## Screening crystals that contain tungsten by density of states near the Fermi level

Which of these 13 crystals that contain tungsten has a density of states near the Fermi level of 0.43 states/eV per atom, within 0.03 states/eV per atom? We find out by calculating one candidate after another with r2SCAN in the unnamed plane-wave code.

Known volumes per atom of the candidates, from earlier calculations:

```
candidate	volume per atom (Å³)
TiCuIrW (P4mm)	14.5
WMoN (P2/m)	12.0
TaW2CN2 (P-6m2)	10.4
LuWO4 (Cmmm)	12.5
WMoGe (R3m)	15.9
ZrW2N3 (I4/mmm)	10.7
AlW2N (P6_3/mmc)	12.8
TaNb2W (F-43m)	17.4
WMoC (P3m1)	12.5
VWSi4 (Cmmm)	13.0
RuW3 (Cu3Au type)	15.4
NaWO2 (R-3m)	10.3
Ti3W (P4/mmm)	16.7
```

Earlier results for crystals that contain tungsten show that those with a larger volume per atom mostly have a higher density of states near the Fermi level. That guides the choice here.

The first crystal calculated is WMoGe. Result: 0.50 states/eV per atom.

Too high, so we go to a smaller volume per atom: RuW3 (15.4 Å³), which gives 0.91 states/eV per atom.

The rule of thumb fails for RuW3: its result moves away from the target. The volume per atom is not the whole story, and we keep going. Since that is too high, we pick a crystal with a smaller volume per atom, namely LuWO4 at 12.5 Å³. It gives 0.42 states/eV per atom.

That matches the target of 0.43 states/eV per atom, so this crystal is the one, found after three runs.